The aim was to find the biaxial strain in the (0001) plane at which the mean nearest-neighbour distance of Zr3CoNi2Si3 (P3m1) reached 2.434 Å, within 0.002 Å. Each run was a PBE calculation in VASP 6.6.1. Runs were possible only at -3, -2, -1 and 0 %.

A first run was made at 0 %, giving 2.476 Å.

The last value was too high. The next setting, -1 %, was taken from the side indicated by the fact that stretching a crystal usually moves its atoms apart, and the run gave 2.461 Å.

From the last two runs, a linear estimate placed the target near -2.8 %. The closest setting that could be used was -3 %, where the value was 2.434 Å.

That value was close enough to 2.434 Å, and the search stopped there, having taken three runs.